## A scan over the pressure to reach a wanted lattice parameter c for Na2PtO6 (R-3)

We want to find the pressure that brings the lattice parameter c of Na2PtO6 (R-3) to 9.871 Å, give or take 0.020 Å, using PET-OMat-S+D3(BJ) in UPET. Runs can be done at 0, 1.5, 3 and 6 GPa, but not at any setting in between or beyond.

We start at 1.5 GPa and get 9.813 Å.

The value is below the target, but one run alone cannot tell us which way to move. A second run at 3 GPa gives 9.826 Å.

The last step went the right way but not far enough, so the next run is at 6 GPa, further on. It gives 9.925 Å.

None of the available settings works. The target of 9.871 Å falls between the results for the neighbours 3 GPa and 6 GPa, and both miss by more than the tolerance. Of the two, 3 GPa comes closest with 9.826 Å. A straight line between the results suggests about 4.4 GPa.